### Finding a given substitution energy among chlorine-doped crystals

The target is a substitution energy of -0.58 eV, within 0.10 eV. The candidates are 12 chlorine-doped crystals. They are calculated one after the other with PBEsol in VASP.

The table lists the distance to the site's neighbours of each candidate from earlier calculations.

```
candidate,crystal structure,defect,mean distance to neighbours (Å)
ZnCd3TeSe3,P3m1,"Cl-doped, cell of 32 atoms",2.715
In2Fe2SeC,P4mm,"Cl-doped, cell of 24 atoms",2.226
HfSO,P2_13,"Cl-doped, cell of 24 atoms",2.883
InSb3Te6,–,"Cl-doped, sheet, cell of 20 atoms",2.901
LaTi2BiO6,R32,"Cl-doped, cell of 30 atoms",2.505
CdHg2Te2Se,P3m1,"Cl-doped, cell of 24 atoms",2.957
PbO2,rutile,"Cl-doped, cell of 24 atoms",2.602
Cu7AgO4,P2/m,"Cl-doped, cell of 24 atoms",2.403
LiBr,rock salt,"Cl-doped, cell of 32 atoms",2.615
SrCaIr3O8,R3m,"Cl-doped, cell of 26 atoms",2.354
W3MoO12,Amm2,"Cl-doped, cell of 32 atoms",2.286
AlCuSe2,I-42d,"Cl-doped, cell of 32 atoms",3.012
```

Earlier work on chlorine-doped crystals links distance to the site's neighbours to substitution energy. A larger distance to the site's neighbours mostly comes with a lower substitution energy. The choice of candidates follows this.

1. We start with Cl-doped W3MoO12, which gives 2.19 eV.
2. This is too high. The next candidate should have a larger distance to the site's neighbours. Cl-doped InSb3Te6, at 2.901 Å, gives -0.62 eV.

This crystal meets the target. No further candidates are needed.